Which biaxial strain in the plane normal to [001] gives Li2O (antifluorite) the wanted volume per atom

Runs with r2SCAN in the unnamed plane-wave code were used to locate the biaxial strain in the plane normal to [001] at which the volume per atom of Li2O (antifluorite) equals 8.45 Å³ to within 0.03 Å³. The set of possible settings is fixed: -1.02, 0, +1.98 and +3.14 %.

A first calculation at -1.02 % returns 7.82 Å³. So far the value is too low. The next setting follows from the fact that stretching a crystal usually gives it more volume, which points to +1.98 %. Its result is 8.26 Å³. Linearly, the last two runs point to about +3.3 %. The nearest setting is +3.14 %, and the calculation there gives 8.43 Å³. With this result inside the tolerance, the search is complete after three runs.